**Screening crystals of four elements for a target formation energy**

Candidates: 12 crystals of four elements. Target formation energy -3.2128 eV/atom ± 0.1000 eV/atom. One calculation per candidate, SevenNet-l3i5, SevenNet.

Mean nearest-neighbour distance for each candidate, from earlier calculations:

```
candidate            mean nearest-neighbour distance (Å)
CaSc2TiO6 (R3)                                      2.03
Hf2NbPb3O9 (P4/mmm)                                 2.24
Ti2Nb3CrN6 (P3m1)                                   2.13
Al4Co2NiIr (Pmm2)                                   2.47
ZrHf2TiS8 (I-4)                                     2.47
LuYSi2O7 (C2/c)                                     1.75
Cd4TeSeS2 (Cm)                                      2.63
NaLaTa2O6 (P4/mmm)                                  2.18
Ni8BiSbAs6 (Fmm2)                                   2.45
In7SbAs2P4 (Cm)                                     2.62
Cs2AgSbBr6 (Fm-3m)                                  3.07
La3LuZr4O14 (R-3m)                                  2.17
```

Among crystals of four elements, those with a larger mean nearest-neighbour distance have mostly had a higher formation energy in earlier results, so the search uses mean nearest-neighbour distance as a guide.

1. The first candidate, Al4Co2NiIr, gives -0.7358 eV/atom.
2. Above target, so smaller mean nearest-neighbour distance next: LuYSi2O7, mean nearest-neighbour distance 1.75 Å, gives -3.2471 eV/atom.

Accepted as the crystal looked for. Total: two runs.